**TaNbV (Imma): adjusting biaxial strain in the (001) plane to reach a wanted density**

For TaNbV (Imma), we look for the biaxial strain in the (001) plane that brings the density to 10.66 g/cm³, allowing a tolerance of 0.01 g/cm³. Each run is a calculation with PET-OMat-S in UPET 0.3.1. The calculations are limited to a fixed set of settings, namely -2.25, -1.5, -0.75 and 0 %, and no values in between are available.

We begin at 0 % and obtain 10.55 g/cm³. The value so far is too low. Since stretching a crystal usually lowers its density, the next setting should lie on the side this indicates, and so we take -1.5 %, which gives 10.66 g/cm³. With this the target of 10.66 g/cm³ is reached within the tolerance, and the search ends after two runs.